# Search for the strain along [0001] under uniaxial stress that gives Ga3InSe3S (P3m1) a target band gap

Sought: the strain along [0001] under uniaxial stress at which the band gap of Ga3InSe3S (P3m1) reaches 2.38 eV, within 0.01 eV. This is answered by calculations with PBE0 in VASP. A separate PBE+D3(BJ) relaxation preceded these calculations. The available settings are limited to 0, +0.5, +1 and +1.5 %.

The first run is made at 0 %. Result: 2.34 eV. An extreme setting was used first and produced a result below the target. Only one side of the range is left to search. +0.5 % gave 2.38 eV. The target of 2.38 eV is met within the tolerance. The search is complete after two runs.